Which of these 14 crystals of space group I4/mmm has a formation energy of -2.7088 eV/atom, within 0.1000 eV/atom? We find out by running PBE in CP2K on one candidate at a time. The mean atomic mass is known for each crystal, and we list it below:

| candidate | mean atomic mass (u) |
|---|---|
| Zn2SnTe3 | 105.38 |
| Sc3Ga2N5 | 34.43 |
| Ni2IrSi6 | 53.12 |
| Pt2Ru3 | 138.67 |
| Sr4Ti2NbSnO12 | 42.49 |
| Sc4Sb2O | 62.76 |
| CaAg2P2 | 63.55 |
| MgSc2O4 | 25.46 |
| ZnRe2 | 145.93 |
| Ir3Ru2Si10 | 70.64 |
| Al4Pt | 60.60 |
| Al2Ru | 51.68 |
| Ba3Sc2S6 | 63.11 |
| Hf2TiCN2 | 74.15 |

Earlier results for crystals of space group I4/mmm show that those with a higher mean atomic mass mostly have a higher formation energy. We use that to pick which candidate to try.

We try Sc3Ga2N5 first and find -1.1924 eV/atom. Too high. We move to a lower mean atomic mass and take MgSc2O4, whose mean atomic mass is 25.46 u. It gives -2.7768 eV/atom. So MgSc2O4 is our answer, with -2.7768 eV/atom. It takes two runs to get there.